### Finding a wanted surface energy among films that contain zinc

The search covers 14 films that contain zinc. The goal is a surface energy of 0.310 J/m² within 0.040 J/m², calculated for each candidate in turn with r2SCAN in the unnamed plane-wave code.

The table below lists the mean nearest-neighbour distance of each candidate, taken from earlier calculations.

```
candidate	crystal structure	film	mean nearest-neighbour distance (Å)
ZnS(10-10)	P6_3mc	4.4 Å	2.18
Mg2Zn3CdO6(10-10)	P31m	14.9 Å	1.96
ZnCdTe2(11-20)	P3m1	13.3 Å	2.67
Mg3ZnO4(11-20)	R-3m	4.5 Å	2.03
Ba3ZnN2O(110)	P4/mmm	11.5 Å	2.26
MgZn4SeS4(11-20)	R3m	5.8 Å	2.30
Zn2CdSe3(10-10)	P6_3mc	3.5 Å	2.41
MgZn3O4(11-20)	R3m	8.1 Å	1.91
Zn4SeS3(11-20)	P3m1	9.6 Å	2.30
Zn2SiO4(010)	Pbam	14.0 Å	1.83
ZnGaAu(10-10)	P-62m	6.3 Å	2.60
Ba2ZnAsN(010)	P2_1/m	8.3 Å	2.24
ZnSnO3(001)	C2/m	17.6 Å	1.95
MgZnSeS(11-20)	P3m1	6.0 Å	2.36
```

The choice follows a trend from earlier results for films that contain zinc. Where the mean nearest-neighbour distance is larger, the surface energy is mostly lower. You start with MgZnSeS(11-20), which gives 0.456 J/m². Since the value exceeds the target, Zn2CdSe3(10-10) comes next, with a larger mean nearest-neighbour distance of 2.41 Å. It gives 0.288 J/m². That matches the target of 0.310 J/m², and the search ends after two runs.